The task is to find a crystal among 9 crystals that contain germanium whose density is 6.53 g/cm³. A deviation of 0.10 g/cm³ is allowed. We calculate one candidate after another with rev-vdW-DF2 in Quantum ESPRESSO.

The table below lists the candidates with their known mean atomic mass.

| candidate | structure | mean atomic mass (u) |
|---|---|---|
| GeH | P-3m1 | 37 |
| GeSb2S4 | R-3m | 63 |
| In3GeSbSe7 | P3m1 | 91 |
| Ge2NCl | Pmn2_1 | 49 |
| Si5Ge3PbC3 | P3m1 | 50 |
| GeSnSb2Te5 | R3m | 119 |
| TiAlGeN | P-6m2 | 40 |
| Hf2Ge2SnC | P3m1 | 105 |
| GeSnS2 | P4/nmm | 64 |

Among crystals that contain germanium, a higher mean atomic mass mostly goes with a higher density. This is known from earlier results. It guides the choice of candidates. The first candidate is Ge2NCl. Its density comes out as 4.54 g/cm³. The result is below the target. The next candidate should have a higher mean atomic mass. We take In3GeSbSe7, whose mean atomic mass is 91 u. It gives 5.94 g/cm³. A straight line through the last two results puts the target at a mean atomic mass of about 109 u. Of the remaining candidates, Hf2Ge2SnC comes nearest, with 105 u. It gives 8.24 g/cm³. Look at the range of mean atomic mass that the search points to. It runs from 91 u to 105 u. This range follows from the results so far and from the rule that guided the search. None of the remaining candidates lies in it. Of all crystals tried in the three runs, In3GeSbSe7 came nearest, at 5.94 g/cm³. So the search ends without finding the wanted crystal.